For Al2CuRh (P4mm), we search for the biaxial strain in the (001) plane that gives a density of 6.412 g/cm³ within 0.020 g/cm³, using PBE in SIESTA 5.4.2. The data set contains runs at -2, -1, 0, +1 and +2 % only.

A first run at 0 % returns 6.504 g/cm³.

Because the value is too high and stretching a crystal usually lowers its density, the search chooses +1 % next. That run returns 6.424 g/cm³. The target, 6.412 g/cm³, is reached within the tolerance, and the search stops.